The question was which of 8 crystals that contain yttrium would reach an effective electron mass of 0.50 mₑ, to within 0.04 mₑ. To answer it, the effective electron mass was calculated for one candidate after another with PW91, using SIESTA. The atomic positions and cell shapes came from an earlier relaxation with PBEsol.

The table below lists the band gap of each candidate, taken from earlier calculations.

```
candidate   structure  band gap (eV)
YScAlN3          C2/m          0.443
LaYO3          P2_1/m          4.013
Y3Al3In2N8         Cm          1.218
YNbO4         P-42_1m          2.430
YScAlN3          I4mm          0.337
Y2Sc2Al3N7         Cm          0.938
YSc2InN4         Cmme          0.700
YSc2InN4         Cccm          0.746
```

Earlier results for crystals that contain yttrium showed that those with a larger band gap mostly had a larger effective electron mass, and this was used to guide the choice of candidates.

The search began with Y2Sc2Al3N7. Its effective electron mass came out as 0.41 mₑ.

Since the result was below the target, I moved to a larger band gap and took YNbO4 (2.430 eV). This gave 1.36 mₑ.

The last two results, joined by a straight line, pointed to a band gap of about 1.079 eV. The next candidate was therefore Y3Al3In2N8, with 1.218 eV, and it gave 0.48 mₑ.

This identified the crystal that had been sought, so no more candidates were checked.